For Mg2GeO4 (I-42d), the strain normal to the plane is to be brought to 3.7 %, within 0.3 %, by varying the biaxial strain in the (001) plane. Calculations with PET-MAD-S 1.6 in UPET supply the values. Runs can be performed at -3, -1.5, +1.5 and +3 % and at no other settings.

At +3 %, the starting point, the result is −3.3 %. So far the result is too low. It is known that a crystal that is stretched in a plane usually gets thinner across it. The search therefore moves to −1.5 %, which gives 1.6 %. A straight line through the last two runs reaches the target at about −3.4 %. The nearest available setting is −3 %, which gives 3.5 %. This is within the tolerance, and the search ends.